The biaxial strain in the (0001) plane at which the volume per atom of MoN (P6_3mc) reaches 10.10 Å³, within 0.02 Å³, is determined from calculations with r2SCAN in VASP. Runs are possible at -0.8, 0, +0.8 and +1.6 % only, and no other settings were considered.

Starting at +0.8 %, the calculation yields 10.20 Å³. Because stretching a crystal usually gives it more volume, and the current value is too high, the search was moved to 0 %. There, 10.09 Å³ was obtained. Since the deviation from 10.10 Å³ is within the tolerance, this setting was accepted and the search was terminated after two runs.